### How the minimum direct gap of CuAgS (Cmcm) depends on thickness of a film with (010) faces: status of the search

This part concerns CuAgS (Cmcm). Using PBE calculations in GPAW, I search for the thickness of a film with (010) faces at which its minimum direct gap is 1.482 eV, give or take 0.040 eV. My runs are restricted to 3.4, 6.8, 10.3 and 13.7 Å.

I started at 10.3 Å, which gives 0.899 eV.

That is too low, but from one run I cannot yet say which way the setting should change. A second run at 6.8 Å gives 1.345 eV.

The direction was right, but the step was too short. The next run, further on at 3.4 Å, gives 1.460 eV.

With 1.460 eV at 3.4 Å, the target of 1.482 eV is met. In all I made three runs.